This page records a search among 12 crystals that contain indium for an electronic permittivity of 6.013 (tolerance 0.200). Calculations were done one by one with PBE in the unnamed plane-wave code.

The band gap of each candidate is already known from earlier calculations, and I list it in the table below.

| candidate | band gap (eV) |
|---|---|
| Y2Sc3InN6 (C2/m) | 0.733 |
| ScAl2InN4 (Pm) | 2.121 |
| Sc4In3N7 (C2/m) | 1.427 |
| ZnAlInSe4 (I-4) | 1.484 |
| Al7InAs2P6 (C2) | 1.593 |
| In2Tl2IBr2Cl (P4mm) | 1.553 |
| YSc2InN4 (R3m) | 0.789 |
| InPbI3 (Cmcm) | 1.932 |
| Sc2InN3 (C2/m) | 1.475 |
| ScAlGaInN4 (Pm) | 1.914 |
| YAlInN3 (P3m1) | 1.603 |
| InTlPb2I6 (Amm2) | 2.009 |

The choice follows a trend seen earlier among crystals that contain indium, where a larger band gap mostly goes with a lower electronic permittivity. I started with Sc2InN3, which gives 9.370. Above the target, so I went to a larger band gap. ScAl2InN4 (2.121 eV) gives 5.915. That matches the target of 6.013 within the tolerance, so this crystal is the one, found after two runs.